Suppose we need a crystal with a band gap of 4.1 eV, within 0.2 eV, from a set of 13 crystals that contain sodium. Calculations with PBEsol in Quantum ESPRESSO are done for one candidate after another. We begin from the mean nearest-neighbour distance of each candidate, known from earlier calculations and shown in the table below.

| candidate | mean nearest-neighbour distance (Å) |
|---|---|
| NaCu3S2 (C2/m) | 2.344 |
| Rb2NaScF6 (Fm-3m) | 2.244 |
| Ba2NaIO6 (Fm-3m) | 2.144 |
| NaPtRhBi (F-43m) | 2.844 |
| Na2Si2O5 (I4_1/a) | 1.776 |
| Na3In (I4/mmm) | 3.416 |
| NaH2IO2 (Cmcm) | 1.914 |
| K5NaMnCl8 (Immm) | 2.783 |
| NaO (P-62m) | 1.944 |
| KNaAgI3 (Pmm2) | 3.025 |
| NaScI2N2 (P4/mbm) | 2.271 |
| NaAsPI (P4mm) | 2.591 |
| NaClO4 (Cmcm) | 1.617 |

Since earlier results for crystals that contain sodium show that a larger mean nearest-neighbour distance mostly goes with a smaller band gap, this trend serves as a guide in the search.

1. The search opens with K5NaMnCl8, whose band gap is 2.5 eV.
2. This is too low, so we turn to a crystal with a smaller mean nearest-neighbour distance: NaCu3S2, with 2.344 Å. It gives 0.3 eV.
3. Here the rule of thumb fails: NaCu3S2 lies further from the target, which shows that the mean nearest-neighbour distance is not the only factor. Being below the target, this points to a smaller mean nearest-neighbour distance, so we try NaClO4 at 1.617 Å. It yields 5.7 eV.
4. A straight line through the last two results puts the target at a mean nearest-neighbour distance of about 1.832 Å. Of the remaining candidates, Na2Si2O5 comes nearest with 1.776 Å, and it gives 4.1 eV.

This is the crystal we wanted, and the search ended after four runs.